We looked for the biaxial strain in the (0001) plane that brings the density of AlGa2As3 (P3m1) to 4.63 g/cm³, with a tolerance of 0.01 g/cm³, using r2SCAN in VASP 6.6.1. Our choice was restricted to the settings we could actually run, which were 0, +0.8, +1.6 and +2.4 %.

The first run, at 0 %, gives 4.74 g/cm³. So far the value is too high. We know that stretching a crystal usually lowers its density, so the next step was +0.8 %, which gave 4.69 g/cm³. Following a straight line through the two latest points, the target should be at roughly +1.76 %. At +1.6 %, the closest setting available, we get 4.63 g/cm³. That is within the tolerance, so the search stops here.

For reference, the following table collects every run described above in the order they were done.

\begin{tabular}{lr}
\hline
strain (\%) & density (g/cm³) \\
\hline
0 & 4.74 \\
0.8 & 4.69 \\
1.6 & 4.63 \\
\hline
\end{tabular}